Which of 11 crystals of space group Cm has a band gap of 4.66 eV, within 0.20 eV? We calculate the band gap for one candidate at a time, with GLLB-SC in GPAW. We take the structures as relaxed with PBE. The mean atomic mass of every candidate is already known. The table lists it.

```
candidate   mean atomic mass (u)
B3SbAs2                    50.67
HfGePb2N4                  90.19
Cd5Te2Se2S                100.73
Ge2SnTe2Se                 99.69
Si3Ge3SnC                  54.11
Zn2CdSe3                   80.01
ZrHf2GeO8                  54.07
AlGa3O6                    33.21
Al3Ga2InN6                 34.94
Cd6Te3Se2S                103.94
ZrHf2TiO8                  52.01
```

The choice follows a trend from earlier results for crystals of space group Cm: a higher mean atomic mass mostly comes with a smaller band gap.

Si3Ge3SnC goes first. It gives 0.45 eV.

We need a higher value, so we move to a lower mean atomic mass. AlGa3O6 has 33.21 u and gives 4.86 eV.

So this crystal is the one we want. The search ends.